Zr2Ga (I4/mcm): adjusting share of Zr replaced by Hf to reach a required density of states near the Fermi level

The task is to find the share of Zr replaced by Hf at which Zr2Ga (I4/mcm) has a density of states near the Fermi level of 0.956 states/eV per atom, to within 0.005 states/eV per atom. Calculations with LDA, run in SIESTA 5.4.2, are used for this. All calculations used structures previously relaxed with r2SCAN. Only the settings 0, 25, 50, 75 and 100 % can be computed.

Starting at 100 %, the calculation gives 0.931 states/eV per atom. An extreme setting was used first, and the value it produced is below the target. Because no setting lies further out, the search proceeds inward to 50 %, which gives 0.986 states/eV per atom. The last two results, joined by a straight line, meet the target at about 77 %. At 75 %, the available setting closest to this, the result is 0.954 states/eV per atom. This agrees with the target of 0.956 states/eV per atom to within the tolerance, which ends the search after three runs.